Screening of crystals with the cubic perovskite structure for Young's modulus

The objective is to find, among 9 crystals with the cubic perovskite structure, a crystal whose Young's modulus is 242.91 GPa within 9.00 GPa. Each candidate is calculated separately with PBEsol in SIESTA 5.4.2. For each candidate, the formation energy is already known from previous calculations and is listed below.

| candidate | formation energy (eV/atom) |
|---|---|
| CaWO3 | -2.45 |
| CsSrH3 | -0.55 |
| SrWO3 | -2.57 |
| SrZrO3 | -3.44 |
| TlPbBr3 | -0.94 |
| MgTaO3 | -2.41 |
| KPbBr3 | -1.40 |
| CsCdBr3 | -1.62 |
| HfPbO3 | -2.66 |

Previous results for crystals with the cubic perovskite structure suggest that a higher formation energy is mostly accompanied by a lower Young's modulus. The next candidate is chosen on this basis.

For TlPbBr3, the first candidate, the calculated Young's modulus is 18.95 GPa.

Since the result falls short of the target, the next candidate should have a lower formation energy. This is SrZrO3 (-3.44 eV/atom), which gives 249.81 GPa.

This is the crystal that was sought, and the search ends.